This search addresses the pressure at which ZnS (wurtzite) attains a density of 4.06 g/cm³ (tolerance 0.02 g/cm³), using the unnamed plane-wave code at the PBE level. No settings other than -2, -1, 0, 0.9, 2.1, 4.5, 9, 15, 22.5 and 30 GPa were available for the calculations.

An initial run at 0 GPa yields 4.01 g/cm³. 0.9 GPa was tried next, because the value so far was too low and pressure raises the density. It gave 4.06 g/cm³. The target of 4.06 g/cm³ is thus met within the tolerance, and no further runs were required.